# Selection among crystals that contain lanthanum by elastic constant C13

Here the aim was an elastic constant C13 of 78.56 GPa, within 2.00 GPa, among 12 crystals that contain lanthanum. Each candidate was calculated in turn at the PBE level in CP2K. For each candidate, the table below lists the formation energy from earlier calculations.

```
candidate           formation energy (eV/atom)
LaMoGe3 (P6_3/mmc)                       -0.42
LaLuO3 (P6_3/mmc)                        -3.43
LaPd2Sn (P4/mmm)                         -0.62
LaC2 (I4/mmm)                            -0.18
LaSc2S4I (P4/mmm)                        -1.84
LaAlO3 (R-3c)                            -3.24
LaAgBiSb (P4/nmm)                        -0.68
LaTi2S4I (P4/mmm)                        -1.42
LaScIn2O6 (P-6m2)                        -2.21
LaTaSiGeO8 (I-4m2)                       -2.48
LaSnPb2 (P4/mmm)                         -0.47
LaSc2S4Br (P4/mmm)                       -1.92
```

Among crystals that contain lanthanum, a higher formation energy has mostly gone with a lower elastic constant C13 in earlier results. The search was guided by this relation.

With LaTi2S4I as the first candidate, the elastic constant C13 is 20.19 GPa. With the value below the target, we turned to LaLuO3, whose formation energy is lower at -3.43 eV/atom, giving 84.34 GPa. Assuming a linear relation between the last two points, the target corresponds to a formation energy of roughly -3.25 eV/atom. Among the candidates left, LaAlO3 is closest at -3.24 eV/atom, and it yields 79.20 GPa. This crystal is therefore the one sought, and the search ended after three runs.